A search by effective hole mass among crystals of three elements

Target: an effective hole mass of 0.788 mₑ, within 0.080 mₑ. Candidates: 11 crystals of three elements. Method: r2SCAN in the unnamed code, one calculation at a time. We start from known values. Earlier calculations give the following band gap for the candidates:

```json
[
  {"candidate": "ZrTiSe4", "structure": "Pmmn", "band gap (eV)": 0.34},
  {"candidate": "TiSiO4", "structure": "C2", "band gap (eV)": 4.13},
  {"candidate": "Cd2HF3", "structure": "Pn-3m", "band gap (eV)": 3.34},
  {"candidate": "CsRb3H4", "structure": "Pm-3m", "band gap (eV)": 2.87},
  {"candidate": "MgWO4", "structure": "I4_1/amd", "band gap (eV)": 4.96},
  {"candidate": "Mg3ZnSe4", "structure": "P-43m", "band gap (eV)": 2.81},
  {"candidate": "Ga5In3N8", "structure": "P3m1", "band gap (eV)": 0.74},
  {"candidate": "Si6Ge5Sn", "structure": "P31m", "band gap (eV)": 0.49},
  {"candidate": "Sr3Hf2O7", "structure": "I4/mmm", "band gap (eV)": 4.28},
  {"candidate": "SnPN3", "structure": "Amm2", "band gap (eV)": 1.91},
  {"candidate": "LaNiBi", "structure": "half-Heusler", "band gap (eV)": 0.50}
]
```

The choice rests on earlier results for crystals of three elements. In these, the band gap and the effective hole mass mostly rise together. First candidate: Sr3Hf2O7, giving 1.450 mₑ. Too high. Next comes a crystal with a smaller band gap, Cd2HF3 (3.34 eV). Result: 0.842 mₑ. The result is within the tolerance. The search ends with this crystal.